This entry records the search for the pressure at which the lattice parameter a of W3MoO12 (P4/mmm) reaches 7.6619 Å, within 0.0050 Å. Each run is a PET-OMat-S calculation performed in UPET 0.3.1. Calculations are available only at the following settings: 0, 3, 6 and 9 GPa.

At 0 GPa, the initial calculation yields 7.6947 Å. So far the result is too high. It is known that pressure usually shortens the lattice parameters. The search therefore moves to 3 GPa, which yields 7.6595 Å.

The deviation from the target is within the tolerance, and the search stops here. If the runs are interpolated, a value of precisely 7.6619 Å corresponds to a setting of approximately 2.80 GPa.